Which of 11 crystals that contain indium reaches an effective electron mass of 0.27 mₑ, within 0.02 mₑ? To answer this, I computed the effective electron mass of one candidate at a time with mBJ in VASP. All calculations start from structures that I relaxed previously with r2SCAN. Table 1 lists the minimum direct gap of each candidate, taken from earlier calculations.

\begin{tabular}{lr}
\hline
candidate & minimum direct gap (eV) \\
\hline
GaInO3 (C2/m) & 3.582 \\
AlGa4InN6 (P3m1) & 1.881 \\
InCdSbS (R3m) & 0.611 \\
NbInO4 (Cmmm) & 3.094 \\
Sc2Al3InN6 (Amm2) & 2.727 \\
MgHfIn2O6 (P-3m1) & 2.984 \\
InBO3 (R-3c) & 5.388 \\
Sc3Al2InN6 (Amm2) & 2.558 \\
YScIn2N4 (P2/m) & 3.017 \\
AlInO3 (R-3) & 4.626 \\
AlGaInSb3 (P3m1) & 0.485 \\
\hline
\end{tabular}

I chose candidates using a trend seen in earlier results for crystals that contain indium: those with a larger minimum direct gap mostly also have a larger effective electron mass.

The first candidate was YScIn2N4, for which I obtained an effective electron mass of 0.49 mₑ.

That is too high. Moving to a smaller minimum direct gap, I calculated AlGa4InN6, whose minimum direct gap is 1.881 eV, and found 0.28 mₑ.

This matches the target of 0.27 mₑ within the tolerance, so the search ended here after two runs.